We vary the share of Pd replaced by Pt for Pd4SiGe3 (I4mm). The goal is a formation energy of -0.430 eV/atom, within 0.003 eV/atom. The calculations use r2SCAN in VASP. Settings in between cannot be run. The allowed settings are 0, 25, 50, 75 and 100 %.

The first run is at 25 %. It gives -0.390 eV/atom. This value is too high. One run does not show which way to go. So we make a second run at 75 %. It gives -0.418 eV/atom. A straight line through the last two runs reaches the target at about 96 %. The nearest available setting is 100 %. It gives -0.432 eV/atom. The value lies within the tolerance. We stop after three runs.